Among 11 crystals that contain cadmium, the goal is a band gap of 1.3 eV, within 0.1 eV. Candidates are calculated individually with PBE using VASP 6.6.1. All structures used here come from an earlier relaxation with PBEsol.

Each candidate's mean atomic mass is known beforehand and shown below.

```
candidate   structure  mean atomic mass (u)
ZnCdGe2O6          R3                  41.9
MgCd2Se3         P3m1                  81.0
CdAg5Sn2         Pmm2                 111.1
In2CdS4        spinel                  67.2
CdHgSn2Te4         Cm                 132.6
MgZn6CdO8          Cm                  41.1
Cd5HgS6          P3m1                  79.6
Cd3Sb2          Pn-3m                 116.2
CdPbTe2          R-3m                 143.7
HfCdSeO2       P4/mmm                  80.4
CdSiAs2           R3m                  72.6
```

To choose the next candidate, it helps that for crystals that contain cadmium a higher mean atomic mass has mostly gone with a smaller band gap in earlier results.

First up is ZnCdGe2O6, and its band gap is 2.0 eV.

This is too high. Going to a higher mean atomic mass leads to Cd5HgS6, at 79.6 u, which gives 0.7 eV.

The linear estimate from the last two results is a mean atomic mass of roughly 62.2 u. In2CdS4, with 67.2 u, is the closest of those left, and its result is 1.3 eV.

That is within tolerance, so this crystal is the answer to the search.